Which of 12 crystals that contain chlorine has a density of 3.581 g/cm³, within 0.080 g/cm³? Candidates are calculated one by one, using PBEsol in Quantum ESPRESSO 7.5. The candidates and their known mean atomic masses are listed below.

```
candidate	structure	mean atomic mass (u)
CsKCl2	R-3m	60.73
NaAgCl2	P4/mmm	50.44
Na2ClF	P4/mmm	25.11
NbNCl	Pmn2_1	47.45
Cs3ScCl6	Fm-3m	65.64
Na3LiCl4	Pm-3m	27.21
CdCl2	Pnnm	61.10
Cs3BrCl2	P-6m2	91.59
K2HCl	P4/mmm	28.66
Cs2LiYCl6	Fm-3m	57.44
K2MoCl6	Fm-3m	42.98
Li3ClO	Pm-3m	14.45
```

For crystals that contain chlorine, previous results indicate that the density is mostly higher where the mean atomic mass is higher. The choice of the next candidate follows this trend.

1. The first candidate is Cs2LiYCl6, with a density of 3.439 g/cm³.
2. This is below the target, so a crystal with a higher mean atomic mass was chosen next: CsKCl2, whose mean atomic mass is 60.73 u. It gives 2.864 g/cm³.
3. Contrary to the rule of thumb, CsKCl2 took the value further from the target, which shows that more than the mean atomic mass is involved. Next comes Cs3ScCl6, chosen for its higher mean atomic mass of 65.64 u because the last result was too low, and it yields 3.026 g/cm³.
4. The last two results, joined by a straight line, point to a mean atomic mass of about 82.46 u. Cs3BrCl2, with 91.59 u, is the closest remaining candidate and gives 3.594 g/cm³.

This is the crystal sought, and the search ends after four runs.